We searched among 11 crystals that contain arsenic for one with an effective hole mass of 0.16 mₑ, within 0.01 mₑ, calculating the effective hole mass of one candidate at a time with r2SCAN in VASP 6.6.1.

The band gap of each candidate was already known from earlier calculations and is listed below.

| candidate | band gap (eV) |
|---|---|
| Li2As2C (I4/mmm) | 0.956 |
| Al2BAsP2 (I-4m2) | 1.013 |
| Al2GaSb2As (Imm2) | 0.818 |
| Al5As4P (R3m) | 1.739 |
| Zn2Ge2SbAsP2 (P1) | 0.804 |
| Al4SbAs3 (Amm2) | 1.137 |
| Be2SiGeAs2P2 (P1) | 0.940 |
| Ga2CdSiAs4 (I-42m) | 0.779 |
| AlIn3SbAsP2 (Ima2) | 0.525 |
| Al8As5P3 (P2) | 1.741 |
| AlInAsP (Pm) | 1.483 |

Earlier data on crystals that contain arsenic showed a larger band gap mostly paired with a larger effective hole mass. The next candidate was chosen with this in mind.

A first run was made for Al2BAsP2, giving 0.30 mₑ.

Since the last result was too high, a candidate with a smaller band gap was taken. For AlIn3SbAsP2 (0.525 eV), 0.14 mₑ was obtained.

The last value fell short of the target, so Zn2Ge2SbAsP2, with its larger band gap of 0.804 eV, was calculated next, giving 0.14 mₑ.

Since the value was below the target, the search moved to a larger band gap with Be2SiGeAs2P2, at 0.940 eV, which gave 0.27 mₑ.

Treating the last two results as lying on a straight line suggested a band gap of about 0.825 eV, so Al2GaSb2As, with 0.818 eV, was calculated next, yielding 0.16 mₑ.

The result was within the tolerance of the target, which identified this crystal as the one sought.